Finding the pressure that gives ScAl3 (Cu3Au type) the wanted mean nearest-neighbour distance

Question: at which pressure does ScAl3 (Cu3Au type) reach a mean nearest-neighbour distance of 2.78 Å, to within 0.01 Å? The answer comes from LAK calculations run in VASP. We only have calculations at 0, 5, 10, 15 and 20 GPa, so those are the settings to choose from.

The search begins at 0 GPa, with a result of 2.90 Å. The value so far is too high. Since pressure usually brings the atoms closer together, the next setting to try is 10 GPa, which gives 2.82 Å. A straight line through the last two runs reaches the target at about 15.0 GPa. The nearest available setting is 15 GPa, which gives 2.78 Å. That is within the tolerance, so the search stops here.